The task is to find which of 10 films with (010) faces has an ionisation energy of 5.04 eV, within 0.07 eV. We calculate the ionisation energy one candidate at a time with WC in SIESTA. We relax all structures with r2SCAN before these calculations. Earlier calculations supply the band gap for every candidate. The table collects these values.

| candidate | crystal structure | film | band gap (eV) |
|---|---|---|---|
| MgZnO2(010) | Pmc2_1 | 16.8 Å | 1.8 |
| Ge2TeSe(010) | Cm | 8.1 Å | 0.9 |
| In3SbAsP(010) | Cm | 6.6 Å | 0.5 |
| CuPbAsO4(010) | P-1 | 11.4 Å | 2.1 |
| Al3GaIn2As3P3(010) | Cm | 18.2 Å | 1.1 |
| Ge2Sb2Te5(010) | Cm | 12.0 Å | 0.5 |
| ScTaO4(010) | P2/c | 11.3 Å | 3.9 |
| ZnSnAsP(010) | Cc | 12.2 Å | 0.6 |
| Li2TiO3(010) | C2/c | 12.8 Å | 1.9 |
| Na5LiC6(010) | Imm2 | 6.1 Å | 3.7 |

Among films with (010) faces, those with a larger band gap mostly have a higher ionisation energy, according to earlier results. We use this to choose the next candidate.

The search begins with Ge2TeSe(010). Its ionisation energy comes out at 4.92 eV. The result falls short of the target. We move to a larger band gap and take MgZnO2(010) (1.8 eV), which yields 5.02 eV. That value meets the target, which identifies this crystal and ends the search.